The question is which biaxial strain in the (001) plane brings the volume per atom of GaMo3 (Pm-3n) to 15.301 Å³, within 0.020 Å³. Runs with PBE in VASP 6.6.1 are used to find it. The calculations are available only at the following settings: 0, +0.75, +1.5 and +2.25 %.

Starting at +1.5 %, the calculation returns 15.631 Å³.

It is known that stretching a crystal usually gives it more volume. With the current value too high, this fixes the side on which the next setting lies. The run at 0 % gave 15.307 Å³. With this result, the target of 15.301 Å³ is met within the tolerance. The search is complete.